We want a mean nearest-neighbour distance of 2.270 Å for Co2NiRuSi8 (R3m), within 0.002 Å. The setting to change is the pressure. All runs are PET-OMAD-S calculations in UPET 0.3.1. The available settings are 0, 2.5, 5 and 7.5 GPa. Runs at any other setting are not possible.

The first setting is 0 GPa. It gives 2.301 Å. So far the result is too high. Because pressure usually brings the atoms closer together, the next setting is 5 GPa. It gives 2.280 Å. We draw a straight line through the last two results. It meets the target near 7.4 GPa. We run at 7.5 GPa, the closest setting, and get 2.270 Å. It is within the tolerance. So three runs were enough to reach the target.